Adjusting biaxial strain in the (001) plane to reach a target phonon-limited electron mobility at 300 K in GeO2 (rutile)

Target for this series: a phonon-limited electron mobility at 300 K of 365.8 cm²/(V s) for GeO2 (rutile), within 2.0 cm²/(V s), by adjusting the biaxial strain in the (001) plane. Calculations are done with PBEsol in Quantum ESPRESSO. Mobilities combine HSE06 bands (VASP) with GGA electron–phonon couplings (Quantum ESPRESSO). Only the settings -0.5, 0, +0.5 and +1 % were available for the calculations.

The first run, at +0.5 %, gave 384.1 cm²/(V s). As the value is too high and the direction is not yet known, a second point was calculated at 0 %. The result was 392.5 cm²/(V s). Since the previous step led away from the target, +1 % was tried on the other side. The result was 366.4 cm²/(V s). The target is reached at +1 %, with 366.4 cm²/(V s), after three runs.

The runs described above are listed below in the order in which they were carried out.

| strain (%) | electron mobility at 300 K (cm²/(V s)) |
|---|---|
| 0.5 | 384.1 |
| 0 | 392.5 |
| 1 | 366.4 |